Among 11 crystals of three elements, we look for one with a mean nearest-neighbour distance of 2.0113 Å, within 0.0300 Å. Each candidate is calculated in turn, using SevenNet-0 in SevenNet.

The candidates and their known mean atomic masses are as follows.

```
candidate  structure  mean atomic mass (u)
CaMgO2         Fd-3m                 24.10
LaTaO4          P2/c                 63.98
Sc2Os2O7       Fd-3m                 52.94
Cd2SeO          R-3m                 79.95
TaVW2           Pmmm                149.89
Co2NiRu3       P-3m1                 79.96
SrSbBr          Fmmm                 96.43
TiTaW2          Cmm2                149.12
AlGa3O6           R3                 33.21
VFeNi6          Cmmm                 57.37
SrBi2O6        P-31m                 66.84
```

In earlier results for crystals of three elements, candidates with a higher mean atomic mass have mostly had a larger mean nearest-neighbour distance, which points the search in a useful direction.

For the first candidate, TiTaW2, the calculation gives 2.7052 Å. To bring the value down, we pick SrBi2O6, whose mean atomic mass of 66.84 u is lower. This yields 2.1999 Å. The linear estimate from the last two results places the target near a mean atomic mass of 36.13 u. The closest remaining candidate is AlGa3O6, at 33.21 u, which yields 1.9262 Å. A linear estimate based on the last two results suggests a mean atomic mass of about 43.67 u. We therefore calculate Sc2Os2O7, whose mean atomic mass of 52.94 u is the nearest remaining, and find 2.0380 Å. This is the crystal we were looking for, and the search ends here.